Question: at which pressure does the band gap of HfO2 (fluorite) come to 4.80 eV, within 0.01 eV? I answer it with r2SCAN calculations in the unnamed plane-wave code. I have no settings other than -2, -1, 0, 1.8, 3, 4.2, 7, 9, 15, 18, 30, 45, 50, 60, 75 and 100 GPa to work with.

I start at 3 GPa. It gives 4.33 eV. Too low, direction unknown. I try 50 GPa and get 4.66 eV. A linear estimate gives about 69.9 GPa. I take 75 GPa, the nearest setting, and get 4.78 eV. Still short of the target. I move further, to 100 GPa: 4.84 eV. The search ends without a match. 75 GPa and 100 GPa are neighbouring settings whose results bracket 4.80 eV, yet both miss the tolerance. I keep 75 GPa as the closest, at 4.78 eV. Interpolating linearly, 4.80 eV would be reached at about 83.3 GPa.